# Screening crystals that contain oxygen for a target maximum zone-centre phonon frequency without LO shift

Task: find which of 10 crystals that contain oxygen has a maximum zone-centre phonon frequency without LO shift of 389 cm⁻¹, within 30 cm⁻¹. Maximum zone-centre phonon frequency without LO shift is calculated one candidate at a time with HISS in the unnamed plane-wave code. The bulk modulus of each candidate is known from earlier calculations and is listed below.

```
candidate	structure	bulk modulus (GPa)
Y3GaO	Pm-3m	92
Y3InO	Pm-3m	88
LaCuO2	P6_3/mmc	112
Ti2SiGeO8	I-4m2	266
Mg2Sc6O	Fm-3m	66
Y3AlO	Pm-3m	91
Zn2SiSnO6	R3	253
Y3ScO	Pm-3m	69
SiGeSn2O8	I-4m2	246
Ti3SbO2	P-3m1	183
```

Among crystals that contain oxygen, a higher bulk modulus has mostly gone with a higher maximum zone-centre phonon frequency without LO shift in earlier results. The search uses this to choose candidates.

Starting with Y3GaO, the calculated maximum zone-centre phonon frequency without LO shift is 437 cm⁻¹.

To bring the value down, Y3ScO (bulk modulus 69 GPa, so lower) is tried: 295 cm⁻¹.

A straight-line estimate gives a bulk modulus of about 84 GPa. Of the remaining candidates, Y3InO at 88 GPa is nearest. Result: 390 cm⁻¹.

The target is met within the tolerance, and this crystal ends the search.